A crystal with a density of states near the Fermi level of 0.95 states/eV per atom, within 0.03 states/eV per atom, was searched for among 10 films that contain niobium. To this end, the density of states near the Fermi level was computed with the unnamed plane-wave code, using r2SCAN, for one candidate at a time. The following table lists the candidates together with their mean nearest-neighbour distance, taken from earlier calculations.

\begin{tabular}{lrrr}
\hline
candidate & crystal structure & film & mean nearest-neighbour distance (Å) \\
\hline
NbPS(001) & Immm & 18.0 Å & 2.4665 \\
TaNb4Ru5(100) & C2/m & 19.9 Å & 2.6100 \\
TaNb2N3(010) & Amm2 & 8.9 Å & 2.1521 \\
Ta2NbSi2Ge4(001) & C222 & 20.0 Å & 2.6078 \\
TiNbC2(110) & P4/mmm & 4.4 Å & 2.1279 \\
NbW2Mo(001) & – & 9 Å, Nb at the surface & 2.6787 \\
Nb2W(001) & I4/mmm & 9.7 Å & 2.7447 \\
TiNb3C2N2(11-20) & P-6m2 & 7.6 Å & 2.0796 \\
TaNb4Mo5(110) & P4/mmm & 4.5 Å & 2.6386 \\
Nb2AlC(10-10) & P6\_3/mmc & 8.0 Å & 2.2889 \\
\hline
\end{tabular}

Earlier results for films that contain niobium show that those with a larger mean nearest-neighbour distance mostly have a higher density of states near the Fermi level. This trend was used to guide the choice of candidates. The first candidate was Ta2NbSi2Ge4(001), for which a density of states near the Fermi level of 0.55 states/eV per atom was obtained. The value being below the target, the next candidate was NbW2Mo(001), which has a larger mean nearest-neighbour distance (2.6787 Å). It gave 0.66 states/eV per atom. As the value was too low, Nb2W(001) was taken next because of its larger mean nearest-neighbour distance of 2.7447 Å. A value of 1.20 states/eV per atom was obtained. The search did not yield the wanted crystal. According to the rule followed and the results collected, its mean nearest-neighbour distance should lie between 2.6787 Å and 2.7447 Å. No candidate that remains untried has a mean nearest-neighbour distance in this interval. The closest result was obtained for Nb2W(001), for which 1.20 states/eV per atom was computed.